The objective was a maximum atomic spin moment of 1.48 μB (tolerance 0.02 μB) for MnTe (NiAs type), adjusted through the biaxial strain in the (0001) plane. Runs were done in GPAW 26.7.0 with LDA. Runs were possible only at -1.2, 0, +1.2 and +2.4 %.

Run one was done at 0 % and gave 1.59 μB.

This was too high. With only one run, the direction was not yet known, so a second run was made at −1.2 %. It gave 1.49 μB. At −1.2 %, the value of 1.49 μB was within tolerance, and the search ended after two runs.